Calculations with evGW@r2SCAN, performed in VASP 6.6.1, are used to locate the biaxial strain in the (001) plane at which ZnSnAs2 (I-42d) has a minimum direct gap of 0.681 eV, within 0.002 eV. The geometries were not optimised in these calculations but taken from an earlier relaxation with HSE06. Calculations are available only at the following settings: -1, -0.5, 0, +0.5 and +1 %.

Starting at 0 % gives a value of 0.668 eV. The result is too low. To learn which way the value moves, a second calculation is made at +1 %, which returns 0.551 eV. The last step went the wrong way, so the next run is at -0.5 %, on the other side. It gives 0.682 eV. The result falls within the tolerance, which concludes the search. If the value is interpolated between runs, 0.681 eV itself corresponds to roughly -0.464 %.